**Finding the biaxial strain in the (001) plane that gives NiGe (Pnma) a target mean nearest-neighbour distance**

The task is to find the biaxial strain in the (001) plane that gives NiGe (Pnma) a mean nearest-neighbour distance of 2.374 Å, to within 0.001 Å. The runs use SevenNet-0 in SevenNet. Calculations are available only at the following settings: -1, 0, +1 and +2 %.

A first calculation at 0 % yields 2.370 Å. The value so far is too low. Since stretching a crystal usually moves its atoms apart, the next run moves to +2 %, which gives 2.379 Å.

From the last two runs, a linear estimate gives about +0.9 %. The closest available setting, +1 %, yields 2.374 Å. This lies within the tolerance of the target, so the search ends after three runs.